**Selecting from crystals of space group R32 by shear modulus**

Calculations with PBE in VASP are used to find which of 11 crystals of space group R32 has a shear modulus of 94.4 GPa to within 3.0 GPa, treating one candidate at a time. Earlier calculations provide the volume per atom for every candidate. These values are given in the following table.

```
candidate  volume per atom (Å³)
MgGeO3                     9.99
AlInS3                    20.13
AlIn2BO6                  11.74
BaSc2B2O7                 18.08
MgSiO3                     8.92
ZnSnO3                    11.90
ScGaO3                    11.06
ZnSiO3                     9.20
Sc5InN6                   13.83
LiMgOs2O6                 10.48
ZrCdO3                    13.74
```

Earlier results show a trend for crystals of space group R32: those with a larger volume per atom mostly have a lower shear modulus. Candidates are chosen with this in mind.

The first calculation concerns ZrCdO3. Its shear modulus comes out at 38.1 GPa.

Since the value falls short of the target, the next candidate should have a smaller volume per atom. The calculation for MgSiO3, whose volume per atom is 8.92 Å³, gives 121.2 GPa.

A straight line through the last two results puts the target at a volume per atom of about 10.47 Å³. Of the remaining candidates, LiMgOs2O6 comes closest (10.48 Å³), and it gives 72.2 GPa.

Joining the last two results by a straight line places the target near a volume per atom of 9.77 Å³. Among the candidates left, MgGeO3 (9.99 Å³) is the closest, and its calculation yields 96.5 GPa.

This satisfies the tolerance, so the crystal is the one sought. The search required four runs in total.